The aim is the volume per atom giving InP (rock salt) a pressure of 1.8 GPa, within 0.2 GPa, found by RPBE calculations in the unnamed plane-wave code. The runs are restricted to 21.227, 21.325, 21.702, 21.76 and 23.271 Å³.

The search starts at 23.271 Å³, with -3.8 GPa.

The value so far is too low. Since a smaller volume means a higher pressure, the next run uses 21.702 Å³, which gives 0.2 GPa.

A linear estimate places the target at about 21.074 Å³. The run at the nearest setting, 21.227 Å³, yields 1.8 GPa.

The result matches the target of 1.8 GPa within the tolerance, so the search ends after three runs.

A complete list of the runs, in the order made, follows.

```
volume per atom (Å³)	pressure (GPa)
23.271	-3.8
21.702	0.2
21.227	1.8
```